### Crystals that contain tantalum screened by density of states near the Fermi level

Here the question is which of 11 crystals that contain tantalum reaches a density of states near the Fermi level of 0.823 states/eV per atom, give or take 0.030 states/eV per atom. The density of states near the Fermi level is computed for one candidate at a time, with r2SCAN in VASP.

The following table collects the mean nearest-neighbour distance of the candidates, as obtained in earlier calculations.

| candidate | mean nearest-neighbour distance (Å) |
|---|---|
| Ta3VC4 (Pm-3m) | 2.204 |
| Ta3As5 (P4/mmm) | 2.776 |
| ZrTaVSi6 (P2) | 2.540 |
| Ta2NbN3 (P-62m) | 2.092 |
| Ta5W3 (Cmm2) | 2.759 |
| TaW (P3m1) | 2.743 |
| TaCoCu (Imma) | 2.511 |
| TaAl3 (Cmmm) | 2.726 |
| TaRu (P4/mmm) | 2.744 |
| TaNbC (P3m1) | 2.195 |
| TiTaN2 (P4/mmm) | 2.160 |

The choice is guided by earlier results for crystals that contain tantalum, in which a larger mean nearest-neighbour distance mostly goes with a higher density of states near the Fermi level. First, TaRu is calculated, with a result of 0.922 states/eV per atom. The value is too high. TaAl3, whose mean nearest-neighbour distance is smaller at 2.726 Å, comes next and gives 0.448 states/eV per atom. The value is too low. TaW, whose mean nearest-neighbour distance is larger at 2.743 Å, comes next and gives 0.822 states/eV per atom. This crystal therefore meets the target of 0.823 states/eV per atom, and the search is complete.